TaGa3 (I4/mmm): matching a target density through the pressure

We searched for the pressure at which TaGa3 (I4/mmm) had a density of 10.84 g/cm³, allowing a deviation of 0.03 g/cm³. All runs used PBEsol in CP2K 2026.2. We restricted ourselves to 0, 3, 6 and 9 GPa, because no calculations could be carried out at any other setting.

We started at 0 GPa and got 10.42 g/cm³. At this point the value was too low. We knew that pressure raises the density, so we chose 6 GPa as the next setting, on the side that this pointed to. It gave 10.84 g/cm³. That result fell within the tolerance of the target, and we ended the search after two runs.